At which pressure does the band gap of BaF2 (fluorite) come to 7.200 eV, within 0.020 eV? The question was answered with PBE calculations carried out in PySCF 2.15.1. Each structure entered these calculations after a prior relaxation with PBEsol. Runs are available at 0, 2, 4, 6 and 8 GPa and at no other settings, which means the setting in question can only be one of these.

The initial run is made at 0 GPa and gives 6.936 eV. The first run sat at one end of the available settings, and its value came out too low. That left settings on one side only, so the search moved to 2 GPa, which gave 7.075 eV.

A straight line through the last two runs reaches the target at about 3.8 GPa, so the nearest available setting, 4 GPa, is taken next and gives 7.193 eV. This satisfies the tolerance, and the search is complete.